Which of 10 crystals of space group R3m reaches a formation energy of -0.553 eV/atom, within 0.030 eV/atom? To answer this, I computed the formation energy of one candidate at a time with PBEsol in the unnamed code. The candidates and their known mean atomic masses are shown in the table below.

\begin{tabular}{lr}
\hline
candidate & mean atomic mass (u) \\
\hline
TiVMoC2 & 44 \\
Ga2SbAs & 84 \\
Ga4SbP3 & 62 \\
DyLuZn17 & 76 \\
CdHg4Te4Se & 150 \\
GaIn3P4 & 67 \\
CuAgSn & 97 \\
Al5As3P2 & 42 \\
Ge4Sn5Pb & 109 \\
TlBAsP & 80 \\
\hline
\end{tabular}

Within crystals of space group R3m, earlier calculations show that the formation energy mostly rises together with the mean atomic mass, such that a higher mean atomic mass means a higher formation energy. The search followed this trend.

I began with Ga2SbAs and found a formation energy of -0.187 eV/atom. The value exceeds the target. I therefore chose a candidate with a lower mean atomic mass, namely TiVMoC2 (44 u), and obtained -0.549 eV/atom. This crystal is therefore the one I was looking for.